**Identifying a crystal with a target elastic constant C11 among crystals with the bcc structure**

Which of 10 crystals with the bcc structure has an elastic constant C11 of 113 GPa, within 20 GPa? We calculated the elastic constant C11 with MACE-MPA-0 in MACE 0.3.16, one candidate at a time. Earlier calculations provide the mean nearest-neighbour distance for all candidates, as summarised below.

| candidate | mean nearest-neighbour distance (Å) |
|---|---|
| Sr | 4.13 |
| Ru | 2.66 |
| W | 2.75 |
| Fe | 2.49 |
| Rb | 4.86 |
| In | 3.29 |
| Ag | 2.87 |
| Cr | 2.48 |
| Cu | 2.51 |
| Ti | 2.81 |

Earlier results for crystals with the bcc structure show that those with a larger mean nearest-neighbour distance mostly have a lower elastic constant C11. This trend was used to guide the choice among the candidates.

For Fe, the first candidate, the calculation yields 292 GPa. To lower the result, we selected a crystal with a larger mean nearest-neighbour distance: In, at 3.29 Å. Its calculation yields 32 GPa. Fitting a straight line to the last two points, the target corresponds to a mean nearest-neighbour distance near 3.04 Å. Ag, at 2.87 Å, is the nearest candidate left and yields 76 GPa. A straight line through the two most recent results meets the target at a mean nearest-neighbour distance near 2.52 Å. The nearest remaining candidate, Cu with 2.51 Å, gives 117 GPa. This crystal thus satisfies the target of 113 GPa within the tolerance and is the one sought.